A search of crystals that contain selenium for a chosen minimum direct gap

Calculations with r2SCAN in VASP are used, one candidate at a time, to find which of 10 crystals that contain selenium reaches a minimum direct gap of 1.27 eV, allowing 0.03 eV. All structures were first relaxed with PBE+D3(BJ), and the properties were then calculated on those geometries. The mean atomic mass of every candidate is already known and is listed below.

```
candidate          mean atomic mass (u)
Sn2Se3S (P3m1)                    84.40
MoSeS (Imm2)                      68.99
MoSeS (C2/m)                      68.99
WSeS (P3m1)                       98.29
W3MoTe4Se4 (Pmm2)                122.81
HfSeS (P6_3mc)                    96.51
Al2SeS (R3m)                      41.25
Al4Te2SeS (P3m1)                  59.27
HgAsSe3 (C2/m)                   102.48
Sn3Se2S4 (P3m1)                   71.37
```

Earlier results for crystals that contain selenium show that those with a higher mean atomic mass mostly have a smaller minimum direct gap, and this guides the choice of candidates.

1. The first candidate is HfSeS, with a calculated minimum direct gap of 1.11 eV.
2. As the result is too low, the search moves to a lower mean atomic mass and takes Sn2Se3S (84.40 u), which comes out at 1.21 eV.
3. By a linear estimate from the last two results, the target corresponds to a mean atomic mass near 77.13 u. The closest remaining candidate is Sn3Se2S4 (P3m1) (71.37 u), which yields 1.48 eV.

After three runs, the closest result remains that of Sn2Se3S, at 1.21 eV. The search rule and the values obtained so far indicate that the wanted crystal has a mean atomic mass between 71.37 u and 84.40 u, and as no untried candidate lies in that range, the search ends without a match.